Which of 9 crystals that contain magnesium has a refractive index of 1.72, within 0.02? I calculate the refractive index with r2SCAN in the unnamed code, one candidate at a time. The following table lists the minimum direct gap for every candidate, as known from earlier calculations.

```
candidate,minimum direct gap (eV)
CaMgC2O6 (R-3),6.246
MgO (rock salt),5.684
MgC2 (rutile),3.265
MgZnSe2 (R3m),2.241
MgZnS2 (R3m),3.012
MgZn2O3 (P3m1),1.700
MgZnO2 (R3m),1.991
MgF2 (rutile),8.070
MgTe (zinc blende),3.106
```

Earlier results on crystals that contain magnesium link a larger minimum direct gap to a lower refractive index in most cases, and I rely on that when picking candidates.

1. First I calculate MgF2, which gives 1.40.
2. Since the value is too low, I choose a crystal with a smaller minimum direct gap, namely CaMgC2O6 at 6.246 eV. Its result is 1.63.
3. A linear estimate based on the last two results points to a minimum direct gap of about 5.532 eV. With 5.684 eV, MgO is the closest candidate left. It gives 1.73.

That matches the target of 1.72, and I stop after three runs.